We determine, with PBEsol calculations in VASP, the thickness of a hydrogen-capped film with (11-20) faces that brings the band gap of Si (P6_3/mmc) to 2.1 eV within 0.1 eV. The available settings are limited to 3.8, 5.7, 7.7 and 9.6 Å.

At 3.8 Å, the first run yields 3.0 eV.

The value from the first run, at the end of the range, is too high. The search therefore continues on the one remaining side with 7.7 Å, which yields 1.6 eV.

With the target bracketed by the runs at 3.8 Å and 7.7 Å, the next setting is 5.7 Å, which gives 2.1 eV.

This meets the target of 2.1 eV within the tolerance, and no further runs are needed.